Which strain along [111] under uniaxial stress gives FeO (rock salt) a Fermi velocity of 2.940 ×10⁵ m/s, allowing 0.010 ×10⁵ m/s? The answer comes from calculations with PBEsol, run in GPAW. Runs can only be done at 0, +1.5, +3 and +4.5 %. Nothing in between is available.

At +3 %, the first calculation yields 3.048 ×10⁵ m/s.

The value is above the target. To find the direction, a second run is made at 0 %, giving 3.214 ×10⁵ m/s.

Joining the last two results by a straight line gives about +5.0 % for the target. At +4.5 %, the nearest setting, the result is 2.947 ×10⁵ m/s.

This lies within the tolerance, and the search ends.